This study identifies, by calculation, the share of B replaced by N required for the lattice parameter c of Hf2BO (R-3m) to equal 15.35 Å within 0.03 Å. All runs use PBEsol as implemented in VASP. The search is restricted to the discrete settings 0, 25, 50, 75 and 100 %.

A first run is performed at 0 % and gives 15.96 Å. With the extreme setting yielding an excessive value in the first run, the remaining candidates all lie on a single side. The subsequent calculation at 50 % returns 15.87 Å.

The direction of the last step was correct but its size too small. Continuing to 100 % gives 15.35 Å. Agreement with 15.35 Å is thus achieved within the tolerance, concluding the search after three runs.